We search 15 crystals of space group P3m1 for a mean nearest-neighbour distance of 1.6019 Å, allowing 0.0300 Å either way. One candidate at a time, the mean nearest-neighbour distance is calculated with PET-MAD-S 1.6+D3(BJ) in UPET.

The following table gives the known mean atomic mass for every candidate.

```
candidate   mean atomic mass (u)
ZrPI                        83.0
MgCd2O3                     49.5
In2AsP                      83.9
In2PN                       68.7
Mg3CdTeS3                   51.1
GaInAsN                     68.4
W2MoS6                      72.9
Ga2InP3                     57.9
AlGa2In3N6                  49.6
Ag4I3Cl                    106.0
Si3PbC4                     42.4
HfSnSe2S2                   86.5
SiGe2Sn                     73.0
InB2N3                      29.7
AlGa2P3                     43.2
```

For crystals of space group P3m1, earlier results point to a simple trend: the mean atomic mass and the mean nearest-neighbour distance tend to rise together, so a higher mean atomic mass mostly means a larger mean nearest-neighbour distance. That trend guides our choice.

Our first calculation is for HfSnSe2S2, with a result of 2.6034 Å.

We are too high, which points to a crystal with a lower mean atomic mass. With 29.7 u, InB2N3 fits, and it gives 1.6191 Å.

That makes this crystal the one we wanted, and the search is done.